Using PBEsol+D3 in SIESTA, we work through 15 crystals of three elements, one at a time, in search of a maximum zone-centre phonon frequency without LO shift of 348.2 cm⁻¹ within 20.0 cm⁻¹. The following table shows the mean nearest-neighbour distance of each candidate, taken from earlier calculations.

| candidate | structure | mean nearest-neighbour distance (Å) |
|---|---|---|
| Cd2PbS3 | I-4m2 | 2.5569 |
| GaIn2As3 | Imm2 | 2.5183 |
| NaIO4 | I4_1/a | 1.9477 |
| In2AsP | P-4m2 | 2.5723 |
| BSbO4 | P6_422 | 1.5474 |
| Al2BiAs | P3m1 | 2.5402 |
| Ga2TeSe | P3m1 | 2.5027 |
| Si2PbC3 | P3m1 | 1.9329 |
| MgZnCl4 | C2/m | 2.4650 |
| GaBAs2 | R3m | 2.1802 |
| Ga3SbAs2 | I-4m2 | 2.5016 |
| MgGeN2 | P3m1 | 1.8848 |
| LiZnP | half-Heusler | 2.4425 |
| InCuO2 | R-3m | 1.9187 |
| BiSbS3 | R3m | 2.7488 |

For crystals of three elements, earlier results link a larger mean nearest-neighbour distance to a mostly lower maximum zone-centre phonon frequency without LO shift, and the search relies on this link.

The first candidate is BiSbS3, and its maximum zone-centre phonon frequency without LO shift comes out as 279.7 cm⁻¹. The result is too low. A smaller mean nearest-neighbour distance points to In2AsP, with 2.5723 Å, and the calculation gives 306.9 cm⁻¹. A straight line through the last two results puts the target at a mean nearest-neighbour distance of about 2.3043 Å. Of the remaining candidates, GaBAs2 comes closest, with 2.1802 Å, and gives 643.0 cm⁻¹. Drawing a straight line through the two latest results, we expect the target at a mean nearest-neighbour distance of about 2.5241 Å. We take GaIn2As3, at 2.5183 Å the closest left, and obtain 256.6 cm⁻¹. From a linear estimate through the last two results, the target lies at a mean nearest-neighbour distance of about 2.4382 Å. The closest remaining crystal, LiZnP (2.4425 Å), gives 392.2 cm⁻¹. A straight line through the last two results crosses the target at a mean nearest-neighbour distance near 2.4671 Å. We therefore calculate MgZnCl4, whose mean nearest-neighbour distance of 2.4650 Å is closest, and get 343.4 cm⁻¹. This crystal is the one the search looks for, so it ends here.